### Picking out one of the crystals that contain cadmium by its formation energy

The aim is to find, among 10 crystals that contain cadmium, a crystal whose formation energy is -0.5186 eV/atom to within 0.0700 eV/atom. Each candidate is calculated in turn with LDA using Quantum ESPRESSO. Each candidate comes with a known mean atomic mass, listed here.

| candidate | structure | mean atomic mass (u) |
|---|---|---|
| In2CdGeO6 | P-6m2 | 51.07 |
| CdSnN2 | R3m | 64.78 |
| VCd2AsO7 | C2/m | 42.06 |
| V4ZnCdO8 | F-43m | 36.40 |
| CdS | rock salt | 72.23 |
| Mg2CdHg2Te3S2 | Cm | 100.91 |
| Hf2Cd | I4/mmm | 156.46 |
| Zn3Cd2Se2S3 | R3m | 67.51 |
| Cd3HgS4 | P-43m | 83.26 |
| CdCoF4 | P4/mmm | 41.22 |

Among crystals that contain cadmium, earlier results indicate that a higher mean atomic mass usually goes with a higher formation energy. That trend is used to guide the search. The search begins with Zn3Cd2Se2S3, for which the formation energy is -0.6881 eV/atom. Being too low, this calls for a candidate with a mean atomic mass that is higher. CdS, at 72.23 u, gives -0.6015 eV/atom. That is too low, so the next candidate should have a mean atomic mass that is higher: Cd3HgS4, with 83.26 u. It gives -0.5614 eV/atom. Since this meets the target value -0.5186 eV/atom, the search is finished.